**Screening crystals that contain molybdenum for a target shear modulus**

Problem: which of 12 crystals that contain molybdenum has a shear modulus of 84 GPa, within 7 GPa? The shear modulus is calculated for one candidate at a time with HSE06 in the unnamed code. Earlier calculations give the following values of formation energy for the candidates.

```
candidate  structure  formation energy (eV/atom)
TiMoN           Imma                      −0.851
Al2Ru3Mo3        R32                      −0.249
NbVMo2        P4/mmm                      −0.092
NbMo3          Fm-3m                      −0.092
TaMoN2          Pmma                      −0.676
VNi4Mo          Pmmm                      −0.035
VMo3N4         P-3m1                      −0.583
V3MoN4         P-6m2                      −1.085
WMoN2           P3m1                       0.014
NbWMo2        P4/mmm                      −0.112
VMo2N3           R32                      −0.632
TaW2Mo3       P4/mmm                      −0.114
```

Since earlier results for crystals that contain molybdenum show that a higher formation energy mostly comes with a lower shear modulus, the formation energy serves as a guide.

Starting with VMo2N3, the calculation gives a shear modulus of 233 GPa.

To bring the value down, WMoN2 is calculated (formation energy 0.014 eV/atom, higher): 85 GPa.

This is the crystal we were looking for, so the search ends.